### Choosing the strain along [100] under uniaxial stress for a wanted volume per atom of Ta3Ir4MoSi4 (Pm)

Aim: find the strain along [100] under uniaxial stress at which Ta3Ir4MoSi4 (Pm) has a volume per atom of 14.765 Å³, within 0.008 Å³, using PBE in GPAW. Calculations can be done at -3, -2, -1 and 0 % and at no other settings.

At -2 %, the first run gives 14.716 Å³. Stretching a crystal usually gives it more volume. With the current value too low, the next setting is 0 %, which yields 14.819 Å³. A straight line through the last two runs reaches the target at about -1.0 %. The nearest available setting, -1 %, gives 14.766 Å³. That is close enough to the target of 14.765 Å³, and the search stops after three runs.